## Finding the pressure that gives KLaHf2O6 (Amm2) a prescribed mean nearest-neighbour distance

Calculations with SevenNet-l3i5 in SevenNet 0.13.0 are used to determine the pressure at which the mean nearest-neighbour distance of KLaHf2O6 (Amm2) equals 2.179 Å, within 0.001 Å. Only a limited set of settings is available for the calculations, namely 0, 2, 4 and 8 GPa.

The search is begun at 0 GPa, where 2.188 Å is found. It is known that pressure usually brings the atoms closer together. With the current value too high, the setting is therefore moved to 4 GPa, and 2.179 Å is obtained. The required value, 2.179 Å, is reproduced within the tolerance, and the search is concluded.